Calculations with optB88-vdW, performed in CP2K, are used to find the shear strain between [11-20] and [1-100] at which SnSe2 (CdI2 type) has a mean nearest-neighbour distance of 2.772 Å, allowing a deviation of 0.002 Å. Calculations are available only at the settings 0, +1.5, +3 and +4.5 %.

The search begins at 0 %, where the result is 2.782 Å. First run: extreme setting, value too high. Only the settings on one side remain, so +3 % comes next. Result: 2.760 Å. A linear estimate from the last two results places the target near +1.4 %. The closest setting that can be used is +1.5 %, and it yields 2.771 Å. That result is within the tolerance, and the search is complete after three runs.